**Finding the strain along [1-100] under uniaxial stress that gives Ga2SbAs (R3m) a chosen volume per atom**

The target is a volume per atom of 26.563 Å³ for Ga2SbAs (R3m). A deviation of up to 0.020 Å³ is acceptable. We change the strain along [1-100] under uniaxial stress and calculate with MACE-MPA-0 in MACE. Keep in mind that only a few settings are available. They are -3, -2, -1 and 0 %.

At 0 %, the first calculation yields 26.801 Å³. The current value is too high. Here the physics helps, since stretching a crystal usually gives it more volume. The next setting is therefore -1 %. It gives 26.675 Å³. Let us use a straight line through the last two results. It suggests about -1.9 %. The closest setting we can run is -2 %. The result there is 26.550 Å³. We have hit the target within the tolerance. The search is over.